Which of 12 films with (010) faces has an ionisation energy of 5.5 eV, within 0.1 eV? The ionisation energy is calculated with PBE+D3 in SIESTA 5.4.2, one candidate at a time. Before these calculations, the structures were relaxed with PBEsol, which is not the method used here. The band gap of every candidate is known from previous calculations and is tabulated as follows.

| candidate | crystal structure | film | band gap (eV) |
|---|---|---|---|
| LaBO3(010) | Pnma | 10.2 Å | 3.853 |
| Al2Ga3As5(010) | Cm | 8.1 Å | 1.096 |
| MgZn2Cd2Te5(010) | Imm2 | 6.7 Å | 1.795 |
| MgGeN2(010) | Pna2_1 | 10.0 Å | 2.228 |
| Si2GeN4(010) | P2_1/m | 4.4 Å | 0.675 |
| GaIn2As2P(010) | Imm2 | 4.2 Å | 1.112 |
| MgZn3SeS3(010) | Cm | 3.9 Å | 3.562 |
| Ga2InSb2P(010) | Imm2 | 4.3 Å | 0.317 |
| SiO2(010) | Cc | 13.1 Å | 1.517 |
| Mg4CdO5(010) | Immm | 6.5 Å | 2.309 |
| Na2Ag3Cl5(010) | C2/m | 3.9 Å | 2.982 |
| SbPO4(010) | P2_1/m | 10.9 Å | 3.469 |

For films with (010) faces, previous results indicate that the ionisation energy is mostly higher where the band gap is larger. Candidates are chosen accordingly.

The calculation for MgZn2Cd2Te5(010), the first candidate, gives an ionisation energy of 5.1 eV. The value lies below the target. The next candidate has a larger band gap: Mg4CdO5(010), at 2.309 eV, which gives 4.8 eV. Against the rule of thumb, Mg4CdO5(010) lies further from the target. Other factors besides the band gap evidently play a part, and the search goes on. As the value is below the target, SbPO4(010) is tried next, having a larger band gap (3.469 eV). It yields 6.8 eV. The last two results, joined by a straight line, point to a band gap near 2.715 eV. The closest remaining candidate, Na2Ag3Cl5(010) (2.982 eV), gives 5.5 eV. This crystal is the one sought, and the search ends here.